The question was which of these 12 crystals of the Cu3Au type has an elastic constant C12 of 226.4 GPa, give or take 8.0 GPa. I ran the candidates one by one with LDA in SIESTA 5.4.2. From earlier calculations, the candidates have the following formation energies.

\begin{tabular}{lr}
\hline
candidate & formation energy (eV/atom) \\
\hline
GaAu3 & -0.064 \\
HfZn3 & -0.207 \\
MgAu3 & -0.419 \\
AgMo3 & 0.368 \\
Ni3Pt & -0.044 \\
Mg3Sn & -0.187 \\
NiPd3 & 0.049 \\
TiZn3 & -0.217 \\
TaZn3 & -0.113 \\
PtW3 & -0.042 \\
Mg3Bi & -0.165 \\
AgAu3 & -0.046 \\
\hline
\end{tabular}

The choice follows a trend seen for crystals of the Cu3Au type: where the formation energy is higher, the elastic constant C12 is mostly higher too.

I started with TaZn3, which gave 126.4 GPa. The value was too low, so the next candidate needed a higher formation energy. NiPd3 has 0.049 eV/atom. Its result was 203.1 GPa. That is too low, so I picked a crystal with a higher formation energy: AgMo3, at 0.368 eV/atom. It gave 230.9 GPa. This one fits, so I stopped here.